### Searching films with (11-20) faces for a target ionisation energy

In this example we had 11 films with (11-20) faces and wanted to find one with an ionisation energy of 6.82 eV, within 0.10 eV. We calculated the ionisation energy with HSE06@PBE in GPAW 26.7.0, one candidate at a time. All structures had been relaxed with PBE before we ran the calculations described here.

The following table shows the band gap for each candidate, taken from earlier calculations.

| candidate | crystal structure | film | band gap (eV) |
|---|---|---|---|
| K2Pb2SbP(11-20) | P3m1 | 6.7 Å | 0.777 |
| BaGeF6(11-20) | R-3m | 3.7 Å | 8.152 |
| MgZnO2(11-20) | R3m | 4.9 Å | 3.680 |
| KNaCl2(11-20) | R-3m | 8.5 Å | 5.649 |
| LiYNCl(11-20) | R3m | 3.5 Å | 2.807 |
| LiAlS2(11-20) | R3m | 7.6 Å | 3.664 |
| Cs2PdC2(11-20) | P-3m1 | 8.6 Å | 1.867 |
| InAlN2(11-20) | R3m | 5.0 Å | 1.434 |
| Al2TeC(11-20) | R3m | 11.0 Å | 1.348 |
| AlAgO2(11-20) | R-3m | 5.8 Å | 2.756 |
| GeSn2Te2Se(11-20) | P3m1 | 8.7 Å | 1.066 |

Our choice was guided by earlier results for films with (11-20) faces. In those, a larger band gap had mostly come with a higher ionisation energy.

As the first candidate we took GeSn2Te2Se(11-20). The result was 4.93 eV. The last value was too low, so we looked for a larger band gap. With 2.756 eV, AlAgO2(11-20) fit, and it gave 6.43 eV. From a linear estimate through the last two points, the target lay near a band gap of 3.195 eV. The nearest candidate left was LiYNCl(11-20), with 2.807 eV. Its result was 4.36 eV. With LiYNCl(11-20) the value went the wrong way, even though the rule of thumb said otherwise. The band gap was clearly not the only factor. We kept searching. Since the value was too low, the next candidate needed a larger band gap. We took KNaCl2(11-20) (5.649 eV), which gave 7.11 eV. The result was above the target. We therefore picked MgZnO2(11-20), with a smaller band gap of 3.680 eV, and got 6.92 eV. This was the crystal we had been looking for, so the search stopped here.